The question here is which of 9 films that contain iron has a maximum atomic spin moment of 3.142 μB, within 0.030 μB. The maximum atomic spin moment is calculated for one candidate at a time with HSE06 in the unnamed plane-wave code. Relaxed structures were taken from a prior step with PBEsol. The table below lists the density of states near the Fermi level of each candidate, taken from earlier calculations.

```
candidate	crystal structure	film	DOS within 0.2 eV of the Fermi level (states/eV per atom)
AlFe4Si2(001)	–	10 Å, Si at the surface	0.233
Fe2Co3(0001)	–	10 Å, Fe at the surface	0.567
Mn4Fe4N(111)	–	8 Å, Fe at the surface	0.288
AlIn2Fe4(001)	–	10 Å, In at the surface	0.405
Fe4Sn3Pb(10-11)	–	8 Å, Pb at the surface	0.288
AlGa2Fe4(001)	–	10 Å, Ga at the surface	0.260
CrFeCoGe(110)	F-43m	4.0 Å	0.308
Fe2Co3Pt15(111)	–	11 Å, Fe at the surface	0.486
Al3Fe4(001)	–	10 Å, Al at the surface	0.282
```

The choice of the next candidate draws on earlier results for films that contain iron: there, a higher density of states near the Fermi level mostly accompanies a larger maximum atomic spin moment. For Al3Fe4(001), the first candidate, the maximum atomic spin moment comes out as 2.837 μB. To bring the value up, the next candidate is AlIn2Fe4(001), whose density of states near the Fermi level is higher at 0.405 states/eV per atom. The result is 2.943 μB. Next comes Fe2Co3Pt15(111), chosen for its higher density of states near the Fermi level of 0.486 states/eV per atom because the last result was too low, and it yields 3.779 μB. Taken together, the three runs narrow the expected density of states near the Fermi level of the wanted crystal to the range between 0.405 states/eV per atom and 0.486 states/eV per atom, with 3.142 μB as the aim. None of the candidates not yet tried lies in that range, so the search stops here. The closest value obtained was 2.943 μB, for AlIn2Fe4(001).